### Ionisation energy of WTeSe (single layer) as a function of biaxial strain in its plane

Calculations in SIESTA with LDA are used here. They should find the biaxial strain in its plane at which WTeSe (single layer) reaches an ionisation energy of 5.077 eV, within 0.006 eV. Structure relaxation was done separately, with PBEsol. The choice of settings is fixed. Calculations can be done at 0, +0.75, +1.5 and +2.25 %, and at no other values.

At 0 %, the first run gives 5.064 eV. At the end of the range, the first run gave a value that is too low. That leaves settings on one side only. Next is +1.5 %, which gives 5.129 eV.

Between 0 % and +1.5 % the target is crossed. So the next run is at +0.75 %. It gives 5.095 eV. At this point the search stops. Neither 0 % nor +0.75 % is within the tolerance, although 5.077 eV lies between their results. The two are neighbours. Closest is 0 %, with 5.064 eV. Interpolating linearly gives about +0.31 % for the target.

Here are the runs, in the order in which they were carried out.

| strain (%) | ionisation energy (eV) |
|---|---|
| 0 | 5.064 |
| 1.5 | 5.129 |
| 0.75 | 5.095 |